Among 8 crystals of space group R32, we are looking for one with an elastic constant C33 of 230.05 GPa, within 5.00 GPa. We compute the elastic constant C33 for one crystal after another, using MACE-MPA-0+D3(BJ) in MACE. Here is the volume per atom for each candidate, known from earlier calculations:

| candidate | volume per atom (Å³) |
|---|---|
| Al5GaN6 | 9.910 |
| PrSc3B4O12 | 11.146 |
| AlGaS3 | 17.641 |
| LuGaO3 | 11.612 |
| MgSiO3 | 8.737 |
| AlInSe3 | 22.753 |
| SrSc2B2O7 | 16.693 |
| CdSnO3 | 13.100 |

For crystals of space group R32, earlier results suggest that a larger volume per atom mostly goes with a lower elastic constant C33. That tells us which candidate to try.

First up is PrSc3B4O12, with an elastic constant C33 of 173.03 GPa.

This is below the target. The next crystal is MgSiO3, whose volume per atom of 8.737 Å³ is smaller. It gives 438.47 GPa.

A straight line through the last two results puts the target at a volume per atom of about 10.629 Å³. Of the crystals left, Al5GaN6 comes closest with 9.910 Å³, and it gives 267.82 GPa.

Let's take stock after three runs. Going by the results so far and the rule we used to steer the search, the crystal we want should have a volume per atom between 9.910 Å³ and 11.146 Å³. None of the candidates we haven't tried yet falls in that window, so the search ends here without a match. The closest we got was Al5GaN6, at 267.82 GPa.